The question here: at what biaxial strain in the (010) plane does the in-plane stress of RhRu11 (Amm2) reach 9.858 GPa, within 1.000 GPa? We answer it with GFN1-xTB calculations in tblite 0.8.0. Only the settings -2.4, -1.2, +1.2 and +2.4 % can actually be computed here.

Starting at +1.2 %, we obtain 5.122 GPa. The current value is too low. From physics, more stretching needs more tensile stress, so the search moves on to +2.4 %. The result is 9.592 GPa. That meets the target, so we stop after two runs.